## Adjustment of biaxial strain in the plane normal to [111] for a prescribed shortest interatomic distance of Al (fcc)

Sought: the biaxial strain in the plane normal to [111] that gives Al (fcc) a shortest interatomic distance of 2.821 Å, within 0.001 Å. All runs were made with r2SCAN in the unnamed code. No settings other than 0, +0.42, +0.83, +1.25, +1.67, +2.08 and +2.5 % were considered in the calculations.

The search is started at +2.5 %, where 2.810 Å is obtained.

The extreme setting used first gave too low a value. Consequently, only the settings on one side were left to be tried, and the run with +1.25 % followed, yielding 2.815 Å.

A straight line through the last two runs reaches the target at about -0.25 %. The nearest available setting is 0 %, which gives 2.824 Å.

A linear estimate through the last two results gives about +0.42 %. The closest available setting, +0.42 %, is used next and yields 2.821 Å.

This value lies within the tolerance, so the search was concluded after four runs.

The runs are summarized in the following table in the order in which they were made.

```
strain (%)	shortest distance (Å)
2.5	2.810
1.25	2.815
0	2.824
0.42	2.821
```